Which of 10 films that contain oxygen reaches a band gap of 0.450 eV, within 0.100 eV, is settled by calculation. With r2SCAN in the unnamed code, the candidates are treated one at a time. The table below lists the mean nearest-neighbour distance of each candidate, as known from earlier calculations.

```
candidate,crystal structure,film,mean nearest-neighbour distance (Å)
Cd2SiO4(010),Pbam,14.6 Å,1.9164
Sr4As2O(100),–,"7 Å, Sr at the surface",2.7370
Ba2CoAg2Se2O2(100),I4/mmm,6.0 Å,2.4080
LaInO(100),P4/nmm,4.0 Å,2.4655
CaSnO3(11-20),R-3,5.5 Å,2.0536
V2O5(100),Pmmn,3.5 Å,1.6660
SrZrO2(11-20),R3m,3.6 Å,2.1850
ThSiO4(110),I4_1/amd,7.6 Å,1.7540
InGaZnO4(11-20),R3m,6.7 Å,1.9315
LaRhO3(001),Pnma,10.9 Å,2.0901
```

Among films that contain oxygen, a larger mean nearest-neighbour distance has mostly gone together with a smaller band gap in earlier results, and the search makes use of this.

For InGaZnO4(11-20), the first candidate, the calculation gives a band gap of 2.114 eV. To bring the value down, we move to a larger mean nearest-neighbour distance and take SrZrO2(11-20), at 2.1850 Å. The calculation gives 0.000 eV. By a linear estimate the target should lie at a mean nearest-neighbour distance of about 2.1310 Å. No remaining candidate is closer than LaRhO3(001), at 2.0901 Å, and its result is 0.449 eV. This crystal satisfies the search, which ends here after three runs.